**A screen of films that contain silicon for a given work function**

The question here is which of the 15 films that contain silicon comes to a work function of 4.9 eV, to within 0.1 eV. Calculations are done one candidate at a time, with PBE in the unnamed plane-wave code. The candidates and their mean nearest-neighbour distances, as obtained in earlier calculations, are as follows:

| candidate | crystal structure | film | mean nearest-neighbour distance (Å) |
|---|---|---|---|
| Ni6MoSi6(10-11) | P6/mmm | 3.7 Å | 2.2489 |
| Ni2RuSi6(001) | Immm | 17.5 Å | 2.3589 |
| LaMn2Si2(101) | I4/mmm | 7.5 Å | 2.4709 |
| WSi2(11-20) | P6_422 | 10.0 Å | 2.5399 |
| Si3Ge4Sn2C(010) | Imm2 | 7.9 Å | 2.3433 |
| TiVSi2Ge2(110) | F222 | 4.2 Å | 2.5285 |
| NiPtSiGe(010) | Pmc2_1 | 6.0 Å | 2.3437 |
| Y2AlSi2(100) | Immm | 8.2 Å | 2.6772 |
| Si5GeC2(010) | Cm | 7.1 Å | 1.8927 |
| VWMoSi6(100) | Fmm2 | 6.8 Å | 2.5381 |
| TaWSi2Ge2(100) | C2/m | 4.1 Å | 2.5628 |
| Pd2W10Si15Ge3(010) | – | 12 Å, Pd at the surface | 2.5673 |
| Ba3Al2Si2(010) | Immm | 7.7 Å | 2.9241 |
| ZrTiSi2(010) | Pmn2_1 | 6.8 Å | 2.5020 |
| Ti2Pt2Si3Ge(010) | – | 9 Å, Ge at the surface | 2.4358 |

For films that contain silicon, earlier results link a larger mean nearest-neighbour distance to a smaller work function in most cases, so candidates were chosen with this in mind.

First candidate: WSi2(11-20), 4.5 eV. To bring the value up, a candidate with a smaller mean nearest-neighbour distance is needed. Ni2RuSi6(001), whose mean nearest-neighbour distance is 2.3589 Å, gives 4.9 eV. This crystal is therefore the one sought, and the search ends here.